We looked for the biaxial strain in the (0001) plane at which GaAlN2 (P3m1) has a band gap of 2.781 eV, to within 0.004 eV, using PBE in VASP 6.6.1. Runs were only possible at -2.4, -1.6, -0.8 and 0 %.

At -1.6 %, the first calculation gave 2.766 eV. The value was below the target. Since the direction was not yet known, we tried 0 % next and got 2.696 eV. This moved away from the target. We went to the other side, to -2.4 %, and got 2.783 eV. The value was within the tolerance, so we stopped after three runs.